The question is at which biaxial strain in the (001) plane the in-plane stress of ZrTiO4 (Cmmm) comes to 8.3 GPa to within 0.9 GPa. It is answered by calculations with rigid-ion Morse in LAMMPS. Calculations can be carried out at the following settings only: -2, -1, +1 and +2 %.

The first run is made at -1 % and gives -4.8 GPa. At this stage the result is too low, and more stretching needs more tensile stress. Setting +2 % is therefore run next. It gives 8.7 GPa.

The value is within the tolerance, which ends the search after two runs. Interpolation between runs: exactly 8.3 GPa at about +1.91 %.